Which pressure gives the wanted lattice parameter c for MgSn5O6 (Cm)

This search looks for the pressure that gives MgSn5O6 (Cm) a lattice parameter c of 6.83 Å. The tolerance is 0.04 Å. Each run uses MACE-MPA-0+D3(BJ) in MACE. The search is limited to 0, 5, 10 and 20 GPa. Runs cannot be made at any other setting.

The first run is at 0 GPa. It gives 7.33 Å. The value so far is too high. It is known that pressure usually shortens the lattice parameters. The next setting is therefore 5 GPa. It gives 7.02 Å.

A straight line through the last two runs reaches the target at about 8.1 GPa. The nearest available setting is 10 GPa. It gives 6.84 Å. This is within the tolerance. The search ends.